For Pb2SeS (Pmm2), the aim is a transverse strain of −0.123 %, within 0.030 %, by adjusting the strain along [010] under uniaxial stress. Each run is calculated with PBEsol in Quantum ESPRESSO. Runs could be performed at -3, -1.5, +1.5 and +3 % and at no other settings.

The initial run at +3 % yields −0.263 %. Since a crystal that is stretched in one direction usually shrinks across it and the present value is too low, −1.5 % is the natural next setting. It yields 0.141 %. Drawn through the last two runs, a straight line meets the target at about +1.4 %. The next run is at +1.5 %, the nearest setting, and gives −0.131 %. The result meets the target of −0.123 % within the tolerance, so the search stops here.